# Screening sheets that contain oxygen for a target ionisation energy

Target: an ionisation energy of 6.9 eV, within 0.2 eV, among 10 sheets that contain oxygen. Candidates are calculated sequentially with PBE0@PBE in GPAW. All structures were first relaxed with rev-vdW-DF2 and then used unchanged in the calculations. Earlier calculations give the following values of band gap for the candidates.

| candidate | form | band gap (eV) |
|---|---|---|
| LiSbO2 | 3 layers | 3.1 |
| WO2 | turned 180°, O over O | 2.7 |
| PbO | 3 layers | 3.2 |
| GeSnO2 | single layer | 3.2 |
| SnPbO2 | 4 layers | 2.1 |
| PbHClO | 2 layers | 4.6 |
| MgPbO2 | 2 layers | 3.3 |
| MoO3 | 3 layers | 4.0 |
| CdMoTeO6 | single layer | 5.3 |
| PbSeO3 | single layer | 5.6 |

Among sheets that contain oxygen, a larger band gap has mostly gone with a higher ionisation energy in earlier results. The search uses this to decide which candidate to try.

The first candidate is PbO, with a calculated ionisation energy of 5.2 eV. As the value falls short of the target, a crystal with a larger band gap is chosen next. This is PbHClO, at 4.6 eV, and the result is 7.0 eV. As this falls within the tolerance, the search ends with this crystal after two runs.